Calculations with HSE06, performed in VASP, were used to establish at which strain along [001] under uniaxial stress the band gap of MoO3 (P2_1/m) came to 3.30 eV within a tolerance of 0.01 eV. The crystal structures had been relaxed beforehand with r2SCAN+rVV10. The calculations were restricted to -1.5, -0.75, 0, +0.75 and +1.5 %, and no other settings were available.

At +1.5 %, the initial calculation yielded 3.26 eV.

Since the first run already lay at an end of the range and fell below the target, the remaining choices lay on a single side. The search moved to 0 %, where the result was 3.30 eV. This met the target of 3.30 eV within the tolerance, and no further runs were made.